At which biaxial strain in the (001) plane does the in-plane stress of YScAl4N6 (Cm) reach 2.00 GPa, within 0.50 GPa? Calculations with PET-MAD-S 1.6 in UPET answer this. We are restricted to the settings -1.5, -0.75, +0.75 and +1.5 %, since these are the only ones for which calculations can be run.

At -0.75 %, the starting point, the result is -2.42 GPa.

The value so far is too low. Since more stretching needs more tensile stress, the next setting lies on the side that corrects this, and it is +1.5 %. It gives 4.09 GPa.

By a linear estimate from the two latest runs the target lies at about +0.78 %, so the next run is made at +0.75 %, the nearest setting available. It gives 2.12 GPa.

This lies within the tolerance of the target, so the search ends after three runs.

The following table summarizes the runs just described, listed in the order in which they were made.

```
strain (%),in-plane stress (GPa)
-0.75,-2.42
1.5,4.09
0.75,2.12
```